Worked example: the share of W replaced by Au at which W (bcc) reaches a given volume per atom

At what share of W replaced by Au does the volume per atom of W (bcc) reach 16.1 Å³, to within 0.1 Å³? We answer this with calculations using PBEsol in GPAW 26.7.0. The calculations can be carried out only at the following settings: 0, 25, 50, 75 and 100 %.

A first calculation at 100 % yields 17.4 Å³. The opening run, at an extreme setting, gave too high a value. That leaves settings on a single side. Next is 50 %, with a result of 16.4 Å³. A straight line through the last two runs reaches the target at about 35 %. The nearest available setting is 25 %, which gives 16.1 Å³. This lies within the tolerance, so we are finished after three runs.